Among 13 crystals of three elements, we seek one with a transverse speed of sound of 3.72 km/s (within 0.10 km/s). Candidates are calculated singly, with MACE-MPA-0 in MACE 0.3.16, until one meets this.

The table below lists the volume per atom of each candidate, taken from earlier calculations.

| candidate | volume per atom (Å³) |
|---|---|
| LaAuO2 (Pnnm) | 17.4 |
| SrMnIn2 (I4/mmm) | 26.8 |
| LiMgP (Pnma) | 16.1 |
| ZrTeO (P2_13) | 17.8 |
| FeSiPb (Ima2) | 17.3 |
| Si3GeO8 (Cmmm) | 8.5 |
| CdAl2O4 (R3m) | 11.3 |
| AlAg6As (Pmm2) | 17.7 |
| Ge4Sn3C3 (Cm) | 18.6 |
| VMnB2 (Amm2) | 8.6 |
| Zn4HgS5 (I-4m2) | 21.5 |
| NiCuRu2 (P3m1) | 12.8 |
| TaSi3C4 (P-43m) | 11.4 |

For crystals of three elements, previous results indicate that the transverse speed of sound is mostly lower where the volume per atom is larger. The search makes use of this when choosing the next crystal.

1. The first candidate is ZrTeO, whose transverse speed of sound comes out as 2.15 km/s.
2. As the result lies below the target, the next choice is NiCuRu2, with a smaller volume per atom of 12.8 Å³. It gives 3.10 km/s.
3. The last two results, taken on a straight line, point to a volume per atom of about 9.5 Å³. We therefore take VMnB2, whose volume per atom of 8.6 Å³ is nearest, and obtain 5.29 km/s.
4. From the last two results, a straight line suggests a volume per atom of about 11.6 Å³. The remaining candidate closest to this is TaSi3C4 (11.4 Å³), giving 3.77 km/s.

Since this agrees with 3.72 km/s, the crystal sought has been found, after four runs.